The aim is a mean nearest-neighbour distance of 2.218 Å for WN (WC type), within 0.001 Å, by changing the biaxial strain in the (0001) plane. Each setting was calculated with PBE, using VASP. Keep in mind that we can only run the calculations at -1.2, 0, +1.2 and +2.4 %, so the answer has to be one of those settings.

A first run at 0 % gives 2.205 Å.

The current result is too low, and stretching a crystal usually moves its atoms apart. Putting those two together, the next setting to try was +2.4 %. It gave 2.218 Å.

This is close enough to the target of 2.218 Å, and the search ends after two runs.